**Finding the strain along [001] under uniaxial stress at which LaAlO3 (cubic perovskite) reaches a given band gap**

The question is this. At which strain along [001] under uniaxial stress does the band gap of LaAlO3 (cubic perovskite) reach 3.327 eV, within 0.020 eV? Calculations with PBEsol+D4 in the unnamed plane-wave code will answer it. Runs are possible at -3, -2, -1 and 0 %, and at no other setting.

The first setting is 0 %. It gives 3.461 eV. The value from the first run is too high. That run used the outermost setting, so nothing lies further in that direction. We therefore turn to -1 %, and obtain 3.339 eV. That value falls within the tolerance, and the search stops here.